We looked for the strain along [001] under uniaxial stress at which the volume per atom of Ba2GeO4 (I4/mmm) comes to 14.851 Å³, give or take 0.020 Å³. All runs were done with PBEsol in Quantum ESPRESSO 7.5. We only have calculations at -1, 0, +1 and +2 %, so those are the settings to choose from.

At 0 %, the first result is 14.745 Å³. So far the result is too low. We know that stretching a crystal usually gives it more volume, so the search moves to +1 %. That run gives 14.815 Å³. That moved toward the target but fell short, so we continue to +2 % and get 14.891 Å³. This search has no setting that works. The target of 14.851 Å³ sits between the results for +1 % and +2 %, which are next to each other among the available settings, and neither is close enough. Of the two, +1 % comes nearest with 14.815 Å³. A linear interpolation gives about +1.5 % for the target.

Below is every run from this entry, sorted by when it was made.

| strain (%) | volume per atom (Å³) |
|---|---|
| 0 | 14.745 |
| 1 | 14.815 |
| 2 | 14.891 |